The question addressed was at which strain along [100] under uniaxial stress the volume per atom of CaTiO3 (I4/mcm) attains 11.091 Å³, within 0.007 Å³. It was answered by PET-OMAD-S calculations performed with UPET. The accessible settings are restricted to 0, +0.8, +1.6 and +2.4 %, and no runs are possible at any other value.

The first run, at 0 %, gave 11.040 Å³. So far the result is too low. It is known that stretching a crystal usually gives it more volume. Accordingly, +1.6 % is chosen as the next setting, and 11.133 Å³ is obtained. A straight line through the last two runs reaches the target at about +0.88 %. The nearest available setting, +0.8 %, was used next and gave 11.087 Å³. The target of 11.091 Å³ is thus met within the tolerance, and the search is ended after three runs.